The question is which of 10 crystals that contain germanium reaches a band gap of 3.589 eV, with a tolerance of 0.100 eV. Candidates are calculated individually with r2SCANh in VASP. Before the present calculations, each structure was relaxed with r2SCAN+rVV10. For each candidate, the mean atomic mass is available in advance:

\begin{tabular}{lrr}
\hline
candidate & structure & mean atomic mass (u) \\
\hline
GeH4 & C2/c & 15.3 \\
GeH4 & P2\_12\_12\_1 & 15.3 \\
GeSnO3 & R-3 & 47.9 \\
SiGe4C3 & Pmm2 & 44.3 \\
GeSn3O6 & R3 & 52.5 \\
Ge2O3 & R-3 & 38.7 \\
GeSe & Pnma & 75.8 \\
Ge2SeS & Pmc2\_1 & 64.1 \\
Ge2TeSe & Pmn2\_1 & 88.0 \\
Ge3SnO6 & R3 & 43.3 \\
\hline
\end{tabular}

The candidates are crystals that contain germanium. For such crystals that contain germanium, earlier results link a higher mean atomic mass with a smaller band gap in most cases. The choice relies on this link.

1. Starting with Ge2SeS, the result is 1.657 eV.
2. To bring the value up, Ge2O3 is calculated next, with a lower mean atomic mass of 38.7 u. It yields 3.816 eV.
3. On a linear estimate, the target corresponds to a mean atomic mass of about 41.4 u. Among the candidates not yet tried, Ge3SnO6 is closest with 43.3 u. Its result is 3.876 eV.
4. For Ge3SnO6, the result departs from the rule of thumb and moves away from the target. Factors besides mean atomic mass play a role here. The search proceeds. Since the value is above the target, a crystal with a higher mean atomic mass is chosen next. This is GeSnO3 (47.9 u), which gives 3.592 eV.

With this result the target of 3.589 eV is met, and the search stops after four runs.